### Finding a crystal with a chosen density among crystals of space group P4/m that contain iodine

Which of 8 crystals of space group P4/m that contain iodine had a density of 3.90 g/cm³, within 0.03 g/cm³? To find out, we calculated the density of one candidate at a time, using PBE in GPAW 26.7.0.

Before starting, we collected the known mean atomic mass of each candidate in a table.

| candidate | mean atomic mass (u) |
|---|---|
| Cs2GeSnI6 | 121.9 |
| Cs2CdSnI6 | 125.8 |
| KNa2SbI6 | 96.8 |
| Cs2GePbI6 | 130.7 |
| Na2CuSbI6 | 99.3 |
| Rb2CdSnI6 | 116.3 |
| Cs2SnPbI6 | 135.3 |
| Na2LiSbI6 | 93.6 |

Among crystals of space group P4/m that contain iodine, a higher mean atomic mass had mostly gone together with a higher density in earlier results. This pattern helped us decide which candidate to try.

The search started with Na2CuSbI6. The calculation gave 4.36 g/cm³. We were above the target. Following the rule of thumb, we tried Na2LiSbI6, whose mean atomic mass of 93.6 u is lower. The result was 3.89 g/cm³. This was the crystal we had been looking for, so the search stopped here.